We want to find the pressure at which K5NaSe3 (P-62m) has a lattice parameter a of 8.788 Å, allowing a tolerance of 0.030 Å. The calculations use PBE in GPAW. Only the settings 0, 1.5, 3 and 6 GPa were available for the runs.

Starting at 0 GPa, we obtain 8.984 Å.

With the value too high, the choice of the next setting follows from the fact that pressure usually shortens the lattice parameters. Accordingly, 1.5 GPa is tried next, and it yields 8.777 Å. This is within the tolerance, so 1.5 GPa is the answer, with a value of 8.777 Å.